# Finding the biaxial strain in the (0001) plane that gives BN (P6_3/mmc) a specified volume per atom

The task is to find the biaxial strain in the (0001) plane at which the volume per atom of BN (P6_3/mmc) reaches 8.48 Å³, within 0.05 Å³. This is answered by calculations with rev-vdW-DF2 in VASP. Calculations can be carried out only at the following settings: -2.4, -1.2, 0, +1.2 and +2.4 %.

A first run is made at 0 %. It gives 8.93 Å³. With the value too high, the choice of the next setting follows from physics: stretching a crystal usually gives it more volume. The run at -2.4 % gives 8.47 Å³. The result agrees with the target of 8.48 Å³ within the tolerance, so the search is complete after two runs.